The task is to find the strain along [100] under uniaxial stress at which WMo3 (P2/m) has a Fermi velocity of 6.843 ×10⁵ m/s, to within 0.020 ×10⁵ m/s. The answer is sought through rVV10 calculations in VASP 6.6.1. Only the settings 0, +1.5, +3 and +4.5 % may be used for the runs.

A first run at 0 % gives 6.911 ×10⁵ m/s.

At the extreme setting used first, the value was too high. This leaves only the settings on one side to be tried. The run at +1.5 % gives 6.851 ×10⁵ m/s. This falls within the tolerance of the target, so the search ends.